Finding the strain along [110] under uniaxial stress at which the density of ZnNiCu2 (P4/mmm) is 8.68 g/cm³, within 0.01 g/cm³, took several PBE calculations in VASP 6.6.1, which I describe below. The settings open to us are -0.8, 0, +0.8 and +1.6 %, and no other values can be run.

I started at 0 % and got 8.65 g/cm³. The value so far was too low, and since stretching a crystal usually lowers its density, the next setting had to lie on the side that corrects this. I chose -0.8 %, which gave 8.68 g/cm³. Since this lies within the tolerance, the search was complete after two runs.